Which strain along [001] under uniaxial stress gives MgZnO2 (Pmn2_1) a minimum direct gap of 1.76 eV, within 0.01 eV? Runs with PBE in GPAW are used to find it. Runs are available only at -1.5, 0, +1.5 and +3 %.

At 0 %, the first run gives 1.81 eV.

The value is above the target. The direction is not yet known. A second run at +3 % gives 1.71 eV.

A straight line through the last two runs reaches the target at about +1.5 %. The nearest available setting is +1.5 %. It gives 1.76 eV.

This is within the tolerance of the target, so the search stops.